Which of 10 crystals of space group Pa-3 has a Young's modulus of 101.4 GPa, within 7.0 GPa? The candidates were calculated one at a time with PBE+D3(BJ) in VASP 6.6.1 to answer this. For each candidate, the mean nearest-neighbour distance is already known from previous calculations and is shown below.

| candidate | mean nearest-neighbour distance (Å) |
|---|---|
| TiS2 | 2.436 |
| ZrSe2 | 2.697 |
| RuSe2 | 2.470 |
| NiTe2 | 2.605 |
| SiS2 | 2.323 |
| HfS2 | 2.550 |
| PtAs2 | 2.452 |
| GeS2 | 2.442 |
| ZrTe2 | 2.903 |
| PtS2 | 2.396 |

The choice of candidates was guided by a trend seen earlier for crystals of space group Pa-3: where the mean nearest-neighbour distance is larger, the Young's modulus is mostly lower.

Starting with RuSe2, the calculation yields 246.8 GPa. The value is too high, which points to a crystal with a larger mean nearest-neighbour distance, and ZrSe2, whose mean nearest-neighbour distance is 2.697 Å, yields 73.1 GPa. A linear estimate based on the last two results suggests a mean nearest-neighbour distance of about 2.660 Å. The nearest remaining candidate is NiTe2, at 2.605 Å, with a result of 98.0 GPa. This is the crystal the search was looking for, so no further candidates were examined.